Which of the 14 crystals of the Cu3Au type that contain platinum has a volume per atom of 18.39 Å³, give or take 0.10 Å³? I checked one candidate at a time with LDA calculations in VASP. The table gives the mean atomic mass, known beforehand, for each candidate.

| candidate | mean atomic mass (u) |
|---|---|
| Pt3Rh | 172.0 |
| Pt3Ir | 194.4 |
| PtTc3 | 121.5 |
| Pt3Tc | 170.6 |
| AlPt3 | 153.1 |
| AgPt3 | 173.3 |
| GaPt3 | 163.7 |
| PtMo3 | 120.7 |
| Hg3Pt | 199.2 |
| Ni3Pt | 92.8 |
| TiPt3 | 158.3 |
| YPt3 | 168.5 |
| Pt3Bi | 198.6 |
| ZnPt3 | 162.7 |

Among crystals of the Cu3Au type that contain platinum, a higher mean atomic mass has mostly gone with a larger volume per atom in earlier results. That steered which candidate I picked next.

The first candidate was PtMo3, and its volume per atom came out as 14.90 Å³. Too low, so I picked Pt3Ir, whose mean atomic mass of 194.4 u is higher. Its result was 14.58 Å³. Against the rule of thumb, Pt3Ir took the result further from the target, which shows that the mean atomic mass isn't all that matters. With the result too low, Hg3Pt came next because of its higher mean atomic mass (199.2 u). It gave 18.38 Å³. Since this is within the tolerance, this crystal is the answer, found after three runs.